Which of these 9 films with (0001) faces that contain oxygen has a surface energy of 0.8 J/m², within 0.1 J/m²? The surface energy is calculated with rigid-ion Morse in LAMMPS, one candidate at a time. Earlier calculations already give the mean nearest-neighbour distance for every candidate, as listed here.

| candidate | crystal structure | film | mean nearest-neighbour distance (Å) |
|---|---|---|---|
| TiZnO3(0001) | R-3 | 9.4 Å | 1.9250 |
| TiCoO3(0001) | R-3 | 9.3 Å | 1.9319 |
| MgTiO3(0001) | R-3 | 14.0 Å | 1.8728 |
| Gd2O3(0001) | P-3m1 | 6.0 Å | 2.3185 |
| TiNiO3(0001) | R-3 | 9.2 Å | 1.8448 |
| Sc2O3(0001) | R-3c | 4.8 Å | 1.9878 |
| MgSiO3(0001) | R-3 | 18.3 Å | 1.7733 |
| ZnSnO3(0001) | R-3 | 9.4 Å | 1.9894 |
| MgO(0001) | P6_3/mmc | 10.6 Å | 2.0246 |

Earlier results for films with (0001) faces that contain oxygen show that those with a larger mean nearest-neighbour distance mostly have a lower surface energy, which helps guide the choice.

Starting with MgTiO3(0001), the calculation gives 2.2 J/m².

That is too high, so the next candidate has a larger mean nearest-neighbour distance: Gd2O3(0001), with 2.3185 Å. It gives 0.6 J/m².

That is below the target. Next comes ZnSnO3(0001), with a smaller mean nearest-neighbour distance of 1.9894 Å, and it gives 0.9 J/m².

The result falls within the tolerance, so this crystal is the answer and no more candidates need checking.